At what biaxial strain in the (0001) plane does the mean nearest-neighbour distance of Ti6AlSiC4 (P-6m2) reach 2.2197 Å, to within 0.0010 Å? This question is addressed here by calculations with PBEsol in VASP. The set of settings at which calculations were possible is limited to 0, +1, +2 and +3 %.

Calculated at 0 %, the value is 2.2019 Å. At this stage the result is too low. It is known that stretching a crystal usually moves its atoms apart, and the search therefore moves to +1 %. This setting gives 2.2109 Å. A straight line through the last two results reaches the target at about +2.0 %. The nearest available setting is +2 %, which gives 2.2202 Å. The target is thus reached within the tolerance, and the search ends here.